# The pressure that gives YNi2B2C (I4/mmm) a chosen density

The aim is to find the pressure at which the density of YNi2B2C (I4/mmm) reaches 6.31 g/cm³, within 0.01 g/cm³. Calculations with PET-OMat-S in UPET answer this. Calculations could be carried out at 0, 3, 6 and 9 GPa and at no other settings.

Run one is at 0 GPa, with a result of 6.12 g/cm³.
The value obtained so far is too low. Since pressure raises the density, the search moves to 3 GPa. This run gives 6.22 g/cm³.
By a linear estimate, the target lies at roughly 5.7 GPa. The run is made at 6 GPa, the nearest available setting. It returns 6.31 g/cm³.
The result is within the tolerance. No further runs are needed.